We search 12 crystals that contain zinc for one with an effective electron mass of 0.157 mₑ, within 0.010 mₑ, and calculate the effective electron mass with PBEsol+D3 in SIESTA 5.4.2 for one candidate at a time.

Earlier calculations provide the band gap of each candidate, listed below.

| candidate | band gap (eV) |
|---|---|
| MgZn2CdO4 (P1) | 0.82 |
| ZnSnO3 (R32) | 0.98 |
| ZnCd3SeS3 (R3m) | 1.26 |
| Ca2ZnCl2O2 (I4/mmm) | 2.10 |
| Zn2In2O5 (P6_3/mmc) | 0.85 |
| MgZn3O4 (P3m1) | 1.32 |
| MgZnCdS3 (P3m1) | 1.87 |
| Zn2HgTe2Se (I-4m2) | 0.37 |
| ZnPbI4 (P3m1) | 1.37 |
| Zn4TeSe3 (P-43m) | 1.23 |
| ZnCdSn2O6 (R3) | 0.75 |
| Mg3Zn3SeO5 (R32) | 0.90 |

Among crystals that contain zinc, a larger band gap mostly goes with a larger effective electron mass, according to earlier results. The search uses this to pick candidates.

1. For MgZn2CdO4, the first candidate, we get 0.180 mₑ.
2. The last value lies above the target, so the next candidate needs a smaller band gap. We choose ZnCdSn2O6 (0.75 eV), which gives 0.156 mₑ.

This crystal meets the criterion, and the search closes.